# Finding the strain along [100] under uniaxial stress that gives Ga3In3Se4S2 (Cm) the wanted minimum direct gap

The minimum direct gap of Ga3In3Se4S2 (Cm) should come to 0.43 eV, within 0.01 eV. I searched for the strain along [100] under uniaxial stress that does this, using LDA in SIESTA. Keep in mind that the settings are limited to -3, -2, -1 and 0 %.

The first run, at 0 %, gave 0.51 eV. The first run used a setting at one end of the range, and its value was too high. So only settings on one side are left. Next I tried −1 %. It gives 0.43 eV. This lies within the tolerance of the target. The search took two runs.